I ask which of 9 crystals of three elements has a minimum direct gap of 1.6 eV, within 0.1 eV, and calculate the minimum direct gap one candidate at a time with r2SCAN in GPAW 26.7.0.

Each candidate's mean atomic mass is known in advance, as listed in the following table.

| candidate | structure | mean atomic mass (u) |
|---|---|---|
| Sc2InN3 | P-3m1 | 41.13 |
| Mg4Se3S | P-43m | 45.77 |
| Si3SnC2 | P321 | 37.83 |
| NaBiS2 | R-3m | 74.02 |
| RbCuO | I4/mmm | 55.00 |
| B5Sb3As2 | Imm2 | 56.92 |
| Ca2AuN | R3m | 72.78 |
| BaNa2S2 | P-3m1 | 49.49 |
| TlGeI3 | cubic perovskite | 131.54 |

Earlier results for crystals of three elements show that those with a higher mean atomic mass mostly have a smaller minimum direct gap. I use this trend to guide the choice of the next candidate.

A first calculation for B5Sb3As2 yields 0.9 eV. The result falls short of the target. I therefore choose Si3SnC2, whose mean atomic mass is lower at 37.83 u, and obtain 1.6 eV. The value agrees with 1.6 eV within the tolerance, so this crystal is the answer to the search.